Which of 11 point defects in crystals that contain tungsten has a change in volume per atom of 0.7 %, within 0.1 %? Candidates were calculated one after another with PBE+D3(BJ) in VASP 6.6.1. Below, the candidates are listed together with their distance to the site's neighbours, taken from earlier calculations.

```
candidate   crystal structure                                                              defect  mean distance to neighbours (Å)
NbWSeS3                  P3m1                                                              25% As                             2.56
WMo3S8                  P-6m2                                                            4.17% Br                             2.63
W4Te3Se5                 P3m1                                          Bi-doped, cell of 36 atoms                             2.86
TaWSe2S2                 P3m1                                                               25% P                             2.44
W4TeSe7                  P3m1                                          Bi-doped, cell of 36 atoms                             2.87
W2Mo2TeSe7               P3m1                                          Bi-doped, cell of 36 atoms                             2.83
VWTe2S2                 P-6m2                                          Nb-doped, cell of 24 atoms                             2.75
W4TeS7                   P3m1                                          Br-doped, cell of 36 atoms                             2.66
NbWMo2S8                 Pmm2                                           P-doped, cell of 24 atoms                             2.43
WMoS4                   P-6m2  In-doped, −3% biaxial strain in the (0001) plane, cell of 24 atoms                             2.54
WMoSe2S2                 P3m1                                          Bi-doped, cell of 36 atoms                             2.89
```

The choice of the next candidate was based on earlier results for point defects in crystals that contain tungsten, in which a larger distance to the site's neighbours mostly accompanies a larger change in volume per atom. For Bi-doped W4Te3Se5, the first candidate, the calculated change in volume per atom is 1.1 %. Being too high, the value calls for a smaller distance to the site's neighbours. For Bi-doped W2Mo2TeSe7, with 2.83 Å, the result is 3.3 %. Against the expected trend, Bi-doped W2Mo2TeSe7 moved the result further from the target. Since the distance to the site's neighbours does not account for everything, we continued. Next, P-doped NbWMo2S8 was chosen for its smaller distance to the site's neighbours of 2.43 Å, since the previous value was too high. It yields −0.4 %. Following the linear estimate of about 2.55 Å for the distance to the site's neighbours, the next candidate was In-doped WMoS4 (2.54 Å), which yields 0.7 %. With this result within the tolerance, the crystal meets the target of 0.7 %, and no further candidates were examined.